Which of 9 crystals of space group I-42d has a mean nearest-neighbour distance of 2.490 Å, within 0.020 Å? This was determined by calculating the mean nearest-neighbour distance of one candidate at a time in UPET with PET-OMAD-S.

The known values of mean atomic mass for all candidates are given in the following table.

| candidate | mean atomic mass (u) |
|---|---|
| ZnBeS2 | 34.63 |
| MgHfN2 | 57.70 |
| TlCuTe2 | 130.78 |
| AlAgSe2 | 73.20 |
| ZnSnAs2 | 83.48 |
| AuBS2 | 67.97 |
| ZnSiP2 | 38.85 |
| CuSnP2 | 61.05 |
| CdBi2S4 | 94.09 |

For crystals of space group I-42d, earlier results show that a higher mean atomic mass mostly goes with a larger mean nearest-neighbour distance. This was used to guide the choice.

The search begins with MgHfN2. Its mean nearest-neighbour distance comes out as 2.065 Å. This is too low, so a crystal with a higher mean atomic mass is taken next: TlCuTe2, with a mean atomic mass of 130.78 u. It gives 2.638 Å. This is too high, so a crystal with a lower mean atomic mass is taken next: CdBi2S4, with a mean atomic mass of 94.09 u. It gives 2.600 Å. The value is too high. A candidate with a lower mean atomic mass, ZnSnAs2 at 83.48 u, was calculated next and yields 2.494 Å. This crystal is thus the one that was sought, found after four runs.